Here is the question. At which biaxial strain in the (100) plane does the density of Ni2PtIrSi4 (Pm) reach 9.13 g/cm³, within 0.02 g/cm³? We answer it with PBE calculations in VASP 6.6.1. The catch is that runs exist for -2, -1, 0, +1 and +2 % and for nothing in between.

The first run is at 0 %. It gives 9.35 g/cm³.

Right now we are too high. From physics, stretching a crystal usually lowers its density. So the next run should use +2 %. That run gives 9.14 g/cm³. That result falls inside the tolerance. The search ends here, with two runs in total.